Our task is to find the pressure at which Mg (hcp) has a Drude plasma energy of 7.711 eV, within 0.010 eV. We shall do this by running PBEsol calculations in the unnamed plane-wave code. Runs are possible at 0, 2, 4, 6 and 8 GPa, and at no other settings in between or beyond these.

The first run, at 0 GPa, gives 7.750 eV. Our first run sat at one end of the range of settings, and the value it gave was too high. The only way forward is towards the other end, so we try 2 GPa next and obtain 7.686 eV. Neither 0 GPa nor 2 GPa gives a result within the tolerance, even though the target of 7.711 eV lies between them and they are adjacent settings. The closest result is 7.686 eV, from 2 GPa. If we join the two results with a straight line, the target is reached at about 1.2 GPa.